To find a crystal among 10 single layers that contain sulfur with an electron affinity of 5.43 eV to within 0.10 eV, sequential HSE06@PBE calculations were carried out in GPAW. Prior to these calculations, the structures were relaxed with PBEsol.

Earlier calculations had provided the band gap for every candidate, as summarised in the following table.

```
candidate	band gap (eV)
Na2SnH6S6	3.8
ZrHf2SeS5	1.8
Ga4Se3S	3.0
BiSb3Te4S2	1.1
GeSnSe2S2	1.0
ZrHfS4	2.0
Bi4Sb2Te7S2	1.1
BiAsS3	2.0
HfSn2S6	2.0
PbSO4	5.3
```

Earlier results for single layers that contain sulfur showed that those with a larger band gap mostly had a smaller electron affinity. This trend guided the choice of candidates.

1. The calculation for PbSO4, the first candidate, yielded 2.86 eV.
2. Since the value fell short of the target, the next candidate was chosen with a smaller band gap. The calculation for ZrHf2SeS5 (1.8 eV) yielded 4.75 eV.
3. The value lay below the target, and the search moved to a smaller band gap. The candidate BiSb3Te4S2, with a band gap of 1.1 eV, gave 4.03 eV.
4. With BiSb3Te4S2, the result moved in the wrong direction, which indicated that the band gap was not all that counted. Further candidates were calculated. To raise the result, we selected GeSnSe2S2, whose band gap of 1.0 eV was smaller, and obtained 5.40 eV.

The result met the target of 5.43 eV within the tolerance, and this crystal was taken as the one sought.